At which biaxial strain in the (001) plane does the maximum atomic spin moment of Ca2FeClO3 (P4/nmm) come to 3.37 μB, within 0.02 μB? The question was answered with PBEsol calculations carried out in VASP. Runs are available at -2, -1, 0, +1 and +2 % and at no other settings, which means the setting in question can only be one of these.

A first calculation at +2 % yields 3.43 μB.

The first run sat at one end of the available settings, and its value came out too high. That left settings on one side only, so the search moved to 0 %, which gave 3.38 μB.

Since the value is within the tolerance, the search ends at this run, having used two runs in total.